The question is which strain along [11-20] under uniaxial stress brings the band gap of CaMg2Sb2 (P-3m1) to 0.874 eV, within 0.001 eV. Calculations with revPBE in ABINIT 10.8.3 answer it. All crystal structures come from an earlier relaxation with PBE. The set of possible settings is limited to -1, -0.5, 0, +0.5 and +1 %.

The first run, at 0 %, gives 0.871 eV.

This undershoots the target. A second setting, -0.5 %, tests the direction. The result is 0.874 eV. This meets the target of 0.874 eV within the tolerance. The search stops after two runs.